At which biaxial strain in the (001) plane does the strain normal to the plane of TaVMoSi6 (P2) reach 1.27 %, within 0.10 %? Calculations with PBE in SIESTA 5.4.2 answer this. Runs can only be done at -2.4, -1.2, +1.2 and +2.4 %. Nothing in between is available.

At −1.2 %, the first calculation yields 0.60 %. So far the result is too low. It is known that a crystal that is stretched in a plane usually gets thinner across it. This points to −2.4 % as the next setting, and it gives 1.26 %. This meets the tolerance, which ends the search after two runs.